Searching crystals of space group C2/m for a target volume per atom

I look for a volume per atom of 21.55 Å³, within 0.50 Å³, among 12 crystals of space group C2/m. Each candidate is calculated separately with optB88-vdW in CP2K 2026.2. The table gives the known mean atomic mass of every candidate.

| candidate | mean atomic mass (u) |
|---|---|
| PtSnS4 | 73.7 |
| WSn2Se6 | 99.5 |
| Sc2Ge2O7 | 31.6 |
| WSnTe3Se | 127.4 |
| Cs2PdPt2S4 | 99.0 |
| LaCO | 55.6 |
| TaPt2S6 | 84.8 |
| Sr2HfSnO6 | 56.8 |
| PdGeS3 | 55.0 |
| ZrSn3S8 | 58.7 |
| TaPt2Se6 | 116.1 |
| Hf2SiGe | 114.4 |

Previous results for crystals of space group C2/m link mean atomic mass and volume per atom. Those with a higher mean atomic mass mostly have a larger volume per atom, and I choose on that basis. I begin with Sc2Ge2O7 and get a volume per atom of 12.74 Å³. Below target. The next choice is PtSnS4, with a higher mean atomic mass of 73.7 u, giving 21.46 Å³. That is the crystal sought. I needed two runs to find it.